Calculations with r2SCAN in VASP, done one candidate at a time, were used to find which of 14 crystals that contain tellurium has a mean nearest-neighbour distance of 2.58 Å, within 0.02 Å.

The table lists the candidates and their mean atomic mass, which is known in advance.

| candidate | structure | mean atomic mass (u) |
|---|---|---|
| Zn3Hg2TeS4 | R3m | 85 |
| In2Sb2Te3Se3 | Imm2 | 109 |
| Cd2TeSe | R-3m | 108 |
| Cd2Hg5Te7 | R3m | 151 |
| MnTe | zinc blende | 91 |
| Ge2SnTe2Se | P-3m1 | 100 |
| GeSb2Te2S2 | Imm2 | 91 |
| Zn6TeSe3S2 | P3m1 | 68 |
| CdAg2SnTe4 | I-42m | 120 |
| Ga4Te5Se | P1 | 100 |
| In2Cu2TeS3 | C2 | 73 |
| LiBiTe2 | I4_1/amd | 118 |
| Cd4TeS3 | Cm | 84 |
| ScPbBiTe4 | I-4m2 | 139 |

In crystals that contain tellurium, the mean atomic mass and mean nearest-neighbour distance have mostly moved together in earlier results: a higher mean atomic mass, a larger mean nearest-neighbour distance. That is used to pick the next candidate.

Starting with CdAg2SnTe4, the mean nearest-neighbour distance comes out as 2.79 Å. The result is too high. Ge2SnTe2Se, whose mean atomic mass is 100 u and so lower, gives 2.95 Å. The result for Ge2SnTe2Se moved away from the target, against the rule of thumb, so mean atomic mass is not the only factor. Since the value is too high, a lower mean atomic mass is needed. In2Cu2TeS3, with 73 u, gives 2.39 Å. Fitting a line through the last two results gives a mean atomic mass of roughly 82 u. Of the remaining crystals, Cd4TeS3 comes closest with 84 u, and gives 2.59 Å. This crystal meets the target within the tolerance. Total: four runs.